### Which of the crystals of three elements has the maximum zone-centre phonon frequency without LO shift we want

Goal: find, among 8 crystals of three elements, a crystal with a maximum zone-centre phonon frequency without LO shift of 559.97 cm⁻¹, within 20.00 cm⁻¹. We run PBEsol in GPAW 26.7.0 on one candidate at a time.

From earlier calculations we already know the volume per atom for every candidate. The table lists them.

\begin{tabular}{lrr}
\hline
candidate & structure & volume per atom (Å³) \\
\hline
AlNiCu2 & P2/m & 11.72 \\
K4TeSe & R-3m & 40.03 \\
KBiO3 & cubic perovskite & 14.82 \\
Ti2AlB & P6\_3/mmc & 14.75 \\
CaMg2P2 & P-3m1 & 21.17 \\
NaCrO2 & R-3m & 10.18 \\
ScAlP2 & P-4m2 & 22.93 \\
ZnInAs & half-Heusler & 22.91 \\
\hline
\end{tabular}

So to pick the next candidate, we lean on what earlier results show for crystals of three elements: those with a larger volume per atom mostly have a lower maximum zone-centre phonon frequency without LO shift.

We start with ScAlP2, and its maximum zone-centre phonon frequency without LO shift comes out at 385.32 cm⁻¹.

Since the result is below the target, we pick Ti2AlB with its smaller volume per atom of 14.75 Å³. That gives 615.68 cm⁻¹.

A straight line through the last two results puts the target at a volume per atom of about 16.73 Å³. The closest remaining candidate is KBiO3, at 14.82 Å³, and it gives 563.24 cm⁻¹.

This one meets the target of 559.97 cm⁻¹ within the tolerance, which makes it the crystal we were after.